For Sr2TiSnO6 (I4/m), runs with PBEsol in VASP were used to locate the biaxial strain in the (100) plane that gives a volume per atom of 12.39 Å³ ± 0.05 Å³. The search is restricted to the computed settings, namely -4.5, -3, -1.5 and 0 %.

The search begins at 0 %, where the result is 12.52 Å³.

As stretching a crystal usually gives it more volume, and the value obtained so far was too high, the search continued with -1.5 %. The result was 12.29 Å³.

The search ends without a match. Settings -1.5 % and 0 % are neighbours, and their results bracket 12.39 Å³, yet both fall outside the tolerance. Linear interpolation places the target at roughly -0.8 %. The nearest result is that of -1.5 %, namely 12.29 Å³.